Searching films with (100) faces for a chosen electron affinity

We have 8 films with (100) faces and want one whose electron affinity is 3.9 eV, give or take 0.1 eV. The electron affinity is calculated with SIESTA at the PW91 level, one crystal at a time. The crystal structures used here had already been relaxed with PBEsol, which is a different method. From earlier calculations we already know the band gap of each candidate:

```
candidate	crystal structure	film	band gap (eV)
CsRbSe(100)	P4/nmm	11.5 Å	1.857
HfSnO4(100)	Cmmm	6.8 Å	1.771
AlGa2P2N(100)	Imm2	3.6 Å	1.125
Al2GaAs3(100)	Imm2	4.0 Å	1.858
AlIn2N3(100)	Cmc2_1	5.1 Å	0.444
Si3GeSn2(100)	I-4m2	6.2 Å, H-capped	1.098
Ga3SbAs2(100)	C2	12.4 Å	0.768
ZrO2(100)	P4_2/nmc	9.0 Å	2.997
```

In earlier results for films with (100) faces, the band gap and the electron affinity mostly move in opposite directions, with a larger band gap going with a smaller electron affinity. This tells us which candidate to pick.

1. We start with CsRbSe(100), whose electron affinity comes out as 0.8 eV.
2. Since the value is too low, we look for a smaller band gap. AlIn2N3(100) has 0.444 eV, and its result is 4.2 eV.
3. The last two results define a straight line that reaches the target at a band gap of about 0.569 eV. Ga3SbAs2(100), with 0.768 eV, is the closest of the remaining crystals, and it gives 3.9 eV.

That falls within the tolerance, so the search among the crystals is complete.